Effect of pressure on the volume per atom of Co (hcp), with a target value in view

The aim is to find the pressure at which Co (hcp) has a volume per atom of 9.94 Å³, to within 0.03 Å³. I use PBEsol in VASP. The settings I can compute are limited to 0, 5, 10, 15 and 20 GPa.

Run one, at 0 GPa: 10.33 Å³. Result so far: too high. It is known that pressure lowers the volume per atom, which points to 10 GPa. That run gives 9.95 Å³. This meets the target within the tolerance, which ends the search after two runs.